# Searching among crystals of space group R3m for a crystal with a chosen volume per atom

Target for this search: a volume per atom of 14.609 Å³, within 0.600 Å³, among 10 crystals of space group R3m. Candidates are calculated in turn with PBE in the unnamed plane-wave code. Known values of mean atomic mass for the candidates are collected below.

| candidate | mean atomic mass (u) |
|---|---|
| NiIrRu2Si8 | 56.48 |
| Al5As3P2 | 42.16 |
| Cd5SeS4 | 76.93 |
| HfTaNb2C3 | 83.04 |
| Ti2InNi2P | 59.82 |
| BaSrTi2O6 | 41.67 |
| Zn2Ga2CdO6 | 43.51 |
| CoNiPdWSi8 | 52.71 |
| Si7GeC8 | 22.83 |
| Ga7Sb6As | 92.40 |

Guiding the choice is a rule from earlier results for crystals of space group R3m: a higher mean atomic mass mostly comes with a larger volume per atom.

1. A first calculation on Zn2Ga2CdO6 yields 12.192 Å³.
2. Too low. Next is CoNiPdWSi8, whose mean atomic mass of 52.71 u is higher, with a result of 14.574 Å³.

The search is complete after two runs, since this crystal meets the target.